The aim is to find the biaxial strain in the (001) plane that brings the density of AlGaPN (Pmc2_1) to 3.864 g/cm³ with a tolerance of 0.009 g/cm³. Calculations are carried out at the PBEsol level in VASP. Runs are available exclusively at -1.5, -0.75, 0, +0.75 and +1.5 %, and no intermediate settings were examined.

The search begins at 0 %, where the value is 3.909 g/cm³.

The present value is too high. Because stretching a crystal usually lowers its density, the appropriate next setting is +0.75 %, and this yields 3.866 g/cm³. This value meets the target within the tolerance, and no further calculations are required.